Screening crystals that contain lanthanum for a target mean nearest-neighbour distance

The task is to find, among 12 crystals that contain lanthanum, one with a mean nearest-neighbour distance of 2.2956 Å to within 0.0500 Å. I run SevenNet-l3i5+D3(BJ) in SevenNet 0.13.0 for one candidate after another. For every candidate, the mean atomic mass is known in advance and given below.

```
candidate              mean atomic mass (u)
LaYScAlO6 (R3)                           40
LaScTa2O8 (P2)                           56
La2O3 (P-3m1)                            65
La2Lu2N3F3 (Pm)                          73
LaSc2AlO6 (R3)                           35
LaScAl2O6 (I-42m)                        33
Cs2NaLaBr6 (Fm-3m)                       91
Na2La2Ti3O10 (I4/mmm)                    37
La3ScO6 (R3)                             56
LaI3 (R-3)                              130
LaAl2BiO6 (P4/mmm)                       50
La2LuYO6 (Pm)                            64
```

The choice follows what earlier results show for crystals that contain lanthanum, namely that the mean nearest-neighbour distance tends to rise with the mean atomic mass. I start with LaScAl2O6, which gives 1.9768 Å. Below the target. A crystal with a higher mean atomic mass comes next, LaScTa2O8 with 56 u, giving 1.9857 Å. Since this falls short, the next candidate should have a higher mean atomic mass. I choose La2Lu2N3F3, at 73 u, and get 2.2916 Å. La2Lu2N3F3 meets the target with 2.2916 Å, after three runs.